To determine at which biaxial strain in the (0001) plane the minimum direct gap of NaS (P-62m) comes to 1.416 eV (within 0.008 eV), we performed a series of LDA calculations with SIESTA 5.4.2. The crystal structures used in these calculations had previously been relaxed at the PBE level. Runs can be carried out only at -2, -1, 0, +1 and +2 %, with no intermediate settings.

Starting at +1 %, we obtain 1.564 eV. As the value exceeds the target and one run alone gives no indication of direction, we tried +2 % next and obtained 1.568 eV. The last step went in the wrong direction, so the next run was made on the other side, at 0 %, giving 1.519 eV. Moving in the same direction to -2 %, since the last step had not gone far enough, we find 1.415 eV. The result lies close enough to 1.416 eV to fall within the tolerance, and no further runs are needed.